**Screening crystals that contain bromine for a target maximum zone-centre phonon frequency without LO shift**

The question is which of 12 crystals that contain bromine has a maximum zone-centre phonon frequency without LO shift of 222.4 cm⁻¹, within 10.0 cm⁻¹. I calculate the maximum zone-centre phonon frequency without LO shift with LDA in CP2K, one candidate at a time. The table below lists the mean nearest-neighbour distance of each candidate from earlier calculations.

```
candidate            structure  mean nearest-neighbour distance (Å)
Tl2Ge2Br3Cl3             P-4m2                                 2.78
GaSBr                     Pmmn                                 2.43
In3Br2Cl                 P-6m2                                 3.14
Tl3Br2Cl                 P-6m2                                 3.18
MoAsBr                     R3m                                 2.54
Cr2SbIBr2                 Pmm2                                 2.55
La2I3Br3                  Amm2                                 3.08
Ti2BrN2Cl                 Pmm2                                 2.15
RbCdBr3       cubic perovskite                                 2.92
Ga2PBr                     R3m                                 2.46
ZnCdBr2Cl2                  Cm                                 2.52
CsCdI2Br                  Pmmm                                 3.05
```

I let earlier results for crystals that contain bromine guide the choice. In those, the maximum zone-centre phonon frequency without LO shift is mostly lower where the mean nearest-neighbour distance is larger.

I start with CsCdI2Br, which gives 169.8 cm⁻¹. The result falls short, so a crystal with a smaller mean nearest-neighbour distance comes next. For RbCdBr3 (2.92 Å) I get 176.2 cm⁻¹. Since the result lies below the target, I pick Tl2Ge2Br3Cl3, whose mean nearest-neighbour distance is smaller at 2.78 Å. It gives 225.6 cm⁻¹. This meets the target 222.4 cm⁻¹ within the tolerance, and the search ends with this crystal.